The aim is to identify, among 8 films that contain bismuth, one with an ionisation energy of 4.36 eV within 0.08 eV, and to this end the candidates are calculated one at a time with PBEsol in VASP 6.6.1.

The table below gives the mean nearest-neighbour distance of the candidates, taken from earlier calculations.

| candidate | crystal structure | film | mean nearest-neighbour distance (Å) |
|---|---|---|---|
| AlBiO3(11-20) | R3c | 8.0 Å | 1.929 |
| Bi3SbTe5Se(010) | Cm | 6.5 Å | 2.837 |
| Bi2Sb2Te3Se3(010) | C2/m | 6.3 Å | 2.739 |
| Li3Bi(0001) | P6_3/mmc | 8.5 Å | 2.706 |
| NaBiSe2(11-20) | R3m | 9.8 Å | 2.708 |
| NaBiF6(001) | Fm-3m | 8.6 Å | 2.045 |
| BaAgBi(11-20) | P6_3/mmc | 4.9 Å | 2.949 |
| CdSnBiSb(11-20) | R3m | 4.7 Å | 2.774 |

For films that contain bismuth, earlier results indicate that a larger mean nearest-neighbour distance mostly comes with a lower ionisation energy. This relation is used to direct the search.

The first candidate is NaBiF6(001), and its ionisation energy is calculated to be 10.03 eV. Since this is too high, a crystal with a larger mean nearest-neighbour distance is taken next: Bi3SbTe5Se(010), with a mean nearest-neighbour distance of 2.837 Å, which gives 4.85 eV. A straight line through the last two results puts the target at a mean nearest-neighbour distance of about 2.912 Å. Among the remaining candidates, BaAgBi(11-20) comes nearest, with 2.949 Å, and it gives 3.67 eV. After three runs, the search ends without a match. Taken together with the rule that guided the selection, the results so far place the wanted crystal at a mean nearest-neighbour distance between 2.837 Å and 2.949 Å, yet none of the candidates still untried falls within that interval. The closest result obtained was that of Bi3SbTe5Se(010), at 4.85 eV.